Screening crystals of two elements for a target Young's modulus

We searched among 8 crystals of two elements for one with a Young's modulus of 53.4 GPa, within 2.0 GPa, calculating the Young's modulus with BLYP+D3(BJ) in SIESTA 5.4.2 for one candidate at a time. Earlier calculations provide the volume per atom for each candidate, and these values are collected in the following table.

```
candidate     structure  volume per atom (Å³)
Sr2Si      antifluorite                  35.5
Mg3As2            P-3m1                  20.2
MgTe          rock salt                  25.3
Mg3Sb2            P-3m1                  25.0
ZnTe             P6_222                  25.2
Ba2Si      antifluorite                  41.8
HgTe             P3_221                  28.7
Mg2Si      antifluorite                  20.3
```

Earlier results for crystals of two elements show that those with a larger volume per atom mostly have a lower Young's modulus, and this trend guided the choice among the candidates.

The initial calculation, for Mg2Si, gives 127.0 GPa. As the value lies above the target, the search continued with Sr2Si, which has a larger volume per atom of 35.5 Å³ and gives 43.0 GPa. As the value lies below the target, the search continued with HgTe, which has a smaller volume per atom of 28.7 Å³ and gives 59.6 GPa. The search does not yield a crystal with the desired properties. On the basis of the results already in hand and the rule that directed the choice of candidates, such a crystal would have a volume per atom from 28.7 Å³ to 35.5 Å³, but none of the untried candidates lies in this range. The nearest approach to it came from HgTe, with 59.6 GPa.